The question here is which biaxial strain in the (001) plane gives Hg2SO4 (P2/c) a mean nearest-neighbour distance of 1.684 Å, within 0.001 Å. We calculate the mean nearest-neighbour distance with r2SCAN+D3(BJ), using VASP. We can only run the calculations at -3, -2, -1 and 0 %.

We begin with a run at 0 %, which gives 1.688 Å.

The current value is too high, and stretching a crystal usually moves its atoms apart. The next setting is therefore -2 %. It returns 1.681 Å.

From a linear estimate based on the last two runs, we expect the target near -1.1 %. We run at -1 %, the closest available setting, and obtain 1.684 Å.

Since the value is within the tolerance, the search ends.